The aim is to find the pressure at which AlP (zinc blende) has a width of the top valence band of 2.69 eV within 0.02 eV, using PBE calculations in the unnamed code. Runs are available only at -2, -1, 0, 0.9, 2.1, 4.5, 9, 15, 22.5 and 30 GPa.

The search starts at 0 GPa, where the value is 2.72 eV. Above target. A second point at 9 GPa is needed to see the direction and gives 3.02 eV. From the last two runs, a straight line places the target at roughly −0.90 GPa, so the nearest available setting, −1 GPa, is run next and gives 2.68 eV. This is within the tolerance, and the search ends.